The task is to find, among 11 crystals of three elements, one with a mean nearest-neighbour distance of 2.69 Å, to within 0.02 Å. Each candidate is calculated separately with PBE in VASP. For all candidates the mean atomic mass is known beforehand. The table below gives it.

```
candidate,structure,mean atomic mass (u)
EuSiN2,P3m1,52.01
ScInO3,R-3c,41.55
Sc3SnC,Pm-3m,53.12
ZnBeS2,R-3m,34.63
Ru8SiGe3,P-6m2,87.88
ZnFe2Ge,P4/mmm,62.42
KMnP,P4/nmm,41.67
CrAuS2,P-3m1,78.27
CaMn2As2,P-3m1,59.96
HfPdGe,P4/nmm,119.18
LiAg2Pb,Heusler,107.47
```

To choose among the candidates, we use what earlier results for crystals of three elements show: a higher mean atomic mass mostly comes with a larger mean nearest-neighbour distance. We begin with ScInO3. Its mean nearest-neighbour distance comes out as 2.08 Å. Because this is too low, we try LiAg2Pb, which has a higher mean atomic mass (107.47 u), and obtain 2.98 Å. The last two points, on a straight line, reach the target at a mean atomic mass near 86.23 u. The nearest candidate still untried is Ru8SiGe3 (87.88 u), which gives 2.52 Å. No crystal was found. Taken together, the computed values and the search rule indicate that the wanted mean atomic mass lies between 87.88 u and 107.47 u. None of the candidates not yet computed falls there. Of the crystals computed, Ru8SiGe3 came closest, with 2.52 Å.